This search looks for the thickness of a film with (100) faces at which the mean nearest-neighbour distance of Mg3Zn2O5 (C2/m) equals 2.0000 Å, to within 0.0080 Å. All runs are done with SevenNet-0 in SevenNet 0.13.0. A run can be set up at 4.4, 8.7, 13.1 and 17.5 Å, but not at any other setting.

A first run at 17.5 Å gives 2.0566 Å.

An end setting was tried first, and the value it gave lies above the target. The remaining candidates are therefore all on one side. 8.7 Å is next and yields 2.0013 Å.

That meets the target within the tolerance, so the search finishes with two runs.